At which pressure does the Fermi velocity of In2TeC (R-3m) reach 8.082 ×10⁵ m/s, within 0.008 ×10⁵ m/s? Calculations with RPBE in SIESTA 5.4.2 answer this. Before these calculations, all crystal structures had been relaxed with PBE. Runs are possible only at 0, 0.5, 1 and 1.5 GPa.

The first run is at 1 GPa and gives 8.137 ×10⁵ m/s. The value is too high. A single run gives no direction, so the next try is at 0.5 GPa. The result is 8.086 ×10⁵ m/s. This is within the tolerance. The search ends.